### Density of Cs2SnI3Br3 (R3m) as a function of biaxial strain in the (11-20) plane: locating a target value

The aim is to find the biaxial strain in the (11-20) plane at which the density of Cs2SnI3Br3 (R3m) reaches 4.52 g/cm³, to within 0.01 g/cm³. This is answered with r2SCAN calculations in VASP 6.6.1. It should be borne in mind that the workflow permits runs at -2, -1, 0, +1 and +2 % alone.

At 0 %, the starting point, the result is 4.41 g/cm³. It is known that stretching a crystal usually lowers its density. With the present value too low, the search therefore moves to −1 %, which returns 4.47 g/cm³.

Fitting a straight line to the last two results puts the target at roughly −1.8 %. The closest setting that can be used is −2 %, and it gives 4.52 g/cm³. With this the target of 4.52 g/cm³ is met to within tolerance, and no further runs are needed.

The following table sets out all of the runs above, in the order in which they were performed.

```
strain (%)  density (g/cm³)
0                      4.41
−1                     4.47
−2                     4.52
```